Using PBEsol in GPAW 26.7.0, we search for the strain along [100] under uniaxial stress that brings the density of CoPdSi2 (P2_1) to 7.546 g/cm³, accepting any result within 0.004 g/cm³. The available settings are -2.4, -1.2, 0, +1.2 and +2.4 %, and any answer must come from this list.

The search begins at 0 %, with a result of 7.506 g/cm³. Our current value was too low. Physics helps here: stretching a crystal usually lowers its density. That fixes the side of the next setting, -1.2 %, and the run there gave 7.526 g/cm³. A straight line through the last two runs reaches the target at about -2.4 %. The nearest setting available is -2.4 %, and it gives 7.545 g/cm³. The value is within the tolerance, and we stopped the search at this point, after three runs in total.